Screening crystals of space group Cmmm that contain boron by their density

The task is to find, among 8 crystals of space group Cmmm that contain boron, one with a density of 6.95 g/cm³ (within 0.20 g/cm³). Candidates are calculated one by one using r2SCAN in VASP 6.6.1. The table below gives the mean atomic mass of each candidate, which is known beforehand.

```
candidate	mean atomic mass (u)
Lu2Co3Ru3B4	72.77
ZrTiNb2B8	34.28
Lu2Co5RuB4	65.74
Mo5B6	49.51
V2AlB2	30.10
AlRe2B2	84.20
LaWB4	61.00
Cr2AlB2	30.52
```

The choice is guided by earlier results for crystals of space group Cmmm that contain boron. There, crystals with a higher mean atomic mass mostly had a higher density.

Candidate one is LaWB4, which gives 8.73 g/cm³.

The last result sits above the target. Next comes Mo5B6, with its lower mean atomic mass of 49.51 u, and it gives 8.32 g/cm³.

That is too high, so next is a crystal with a lower mean atomic mass. This is ZrTiNb2B8, at 34.28 u, and it gives 6.11 g/cm³.

The search stops here without a match. Going by the results so far and the rule behind the search, the crystal we want should have a mean atomic mass between 34.28 u and 49.51 u, but none of the untried candidates falls in that range. The closest result was for ZrTiNb2B8, at 6.11 g/cm³.